The question is at which biaxial strain in the (0001) plane the volume per atom of Pb3TeSe2 (P-3m1) reaches 30.6 Å³, within 0.1 Å³. I answer it with r2SCAN calculations in VASP. Runs are available only at -1.5, -0.75, 0, +0.75 and +1.5 %.

At 0 % the result is 31.0 Å³. Status: the value is too high. From physics, stretching a crystal usually gives it more volume. I therefore ran -1.5 % next, which returned 30.5 Å³. This is close enough to the target of 30.6 Å³, and the search ends after two runs.